## Selecting a crystal from crystals of space group R-3m by its band gap

The question in this part is which of 11 crystals of space group R-3m has a band gap of 3.502 eV, within 0.200 eV, where the band gap is calculated for one candidate at a time with PBE0 in the unnamed code. The geometries were not relaxed as part of these calculations, but had been relaxed beforehand with PBEsol. The table below lists the known mean atomic mass of all the candidates.

| candidate | mean atomic mass (u) |
|---|---|
| Sr3Nb2O8 | 44 |
| Sr3Bi2O8 | 62 |
| Sc4AlN5 | 28 |
| NaAlO2 | 20 |
| CsCd4P3 | 84 |
| Sc2AlInN4 | 36 |
| RbCd4P3 | 79 |
| AlAgO2 | 42 |
| KCd4P3 | 73 |
| NaCd4P3 | 71 |
| Sr3V2O8 | 38 |

Earlier results for crystals of space group R-3m show that those with a higher mean atomic mass mostly have a smaller band gap, and this trend was used to guide the choice of candidates.

Starting with Sr3Nb2O8, the band gap comes out as 6.613 eV. As this is too high, a crystal with a higher mean atomic mass was needed, so KCd4P3 (mean atomic mass of 73 u) came next and gave 1.251 eV. A straight line through the last two results puts the target at a mean atomic mass of about 61 u. Of the remaining candidates, Sr3Bi2O8 comes closest with 62 u, and it gives 3.398 eV. As this falls within the allowed deviation from 3.502 eV, this crystal is the one that was sought, and the search stopped here.